## Screening crystals of four elements for a target band gap

The search covers 11 crystals of four elements and stops at one whose band gap is 4.86 eV, within 0.20 eV. Calculations use PBE0@PBE in GPAW, one candidate per run. The crystal structures were relaxed beforehand with a different method, r2SCAN.

Already known for every candidate is the mean atomic mass, listed here:

| candidate | mean atomic mass (u) |
|---|---|
| BaCaZr2O6 (I-42m) | 46 |
| Zn3Cd3Te5Se (P3m1) | 104 |
| Ba3Nb2SnO9 (P6_3/mmc) | 57 |
| SrHf2PbO6 (P4/mmm) | 75 |
| MgCdHgS3 (P3m1) | 72 |
| Ge3Sn2Te3S2 (Cm) | 90 |
| Sn2PbTe2Se (P3m1) | 130 |
| Sr2TaBiO6 (R-3) | 66 |
| Sr2ZnWO6 (Fm-3m) | 52 |
| AlGaIn4N6 (Cm) | 53 |
| Mg3SnPb2Se6 (C2/m) | 90 |

In crystals of four elements, the band gap is mostly smaller when the mean atomic mass is higher, as earlier results show. The search uses this trend to pick candidates.

1. First calculated is AlGaIn4N6. Its band gap comes out as 2.25 eV.
2. Since the value is below the target, a crystal with a lower mean atomic mass is chosen next. This is BaCaZr2O6, at 46 u, and it gives 6.28 eV.
3. From the last two results, a linear estimate puts the target at about 48 u in mean atomic mass. Among those left, Sr2ZnWO6 is nearest at 52 u, and its result is 5.55 eV.

Result of the search: no match. Over three runs, the computed values together with the search rule have placed the expected mean atomic mass between 52 u and 53 u, and no untried candidate is in that range. The closest value obtained is 5.55 eV for Sr2ZnWO6.